For 11 crystals that contain mercury, the question is which one has a longitudinal speed of sound of 3.816 km/s, give or take 0.040 km/s. The longitudinal speed of sound of each candidate is calculated in turn with r2SCAN in VASP 6.6.1. Below, each candidate is shown with its mean atomic mass, which is available in advance.

| candidate | mean atomic mass (u) |
|---|---|
| GaHgSbSe (R3m) | 117.76 |
| Ag2HgSiTe3S (Cm) | 107.41 |
| HgP4 (P2_1/c) | 64.90 |
| GaInHgTe4 (I-4) | 127.93 |
| CdHgS2 (P-4m2) | 94.28 |
| HgCdSe2 (R3m) | 117.74 |
| Mg3HgTe4 (P-43m) | 97.99 |
| HgPd (P4/mmm) | 153.50 |
| Cd2HgS3 (P3m1) | 86.93 |
| HgPb2TeS2 (P3m1) | 134.45 |
| MgHg3Te4 (P-43m) | 142.06 |

Among crystals that contain mercury, a higher mean atomic mass has mostly gone with a lower longitudinal speed of sound in earlier results, and the search uses this as a guide.

A first calculation for GaInHgTe4 yields a longitudinal speed of sound of 2.840 km/s. With the result too low, Cd2HgS3 follows, having a lower mean atomic mass of 86.93 u. It gives 3.810 km/s. This is the crystal that was looked for, so the search ends here.